## Finding the biaxial strain in the (111) plane at which ScAl3 (Cu3Au type) reaches a given density

We wish to determine the biaxial strain in the (111) plane for which ScAl3 (Cu3Au type) has a density of 2.98 g/cm³, allowing a tolerance of 0.01 g/cm³. Each trial is a calculation with PET-OMat-S, carried out in UPET 0.3.1. Runs may be carried out at 0, +0.8, +1.6 and +2.4 %, and at no other settings.

The calculation at +2.4 %, our starting point, gives 2.92 g/cm³. We know from physics that stretching a crystal usually lowers its density. With the present value too low, the appropriate next setting is +1.6 %, and the calculation there gives 2.95 g/cm³. Drawing a straight line through the two most recent points, we expect the target at roughly +0.80 %. The closest setting we can use is +0.8 %. It gives 2.99 g/cm³. This lies within the tolerance of the target, and the search ends here after three runs.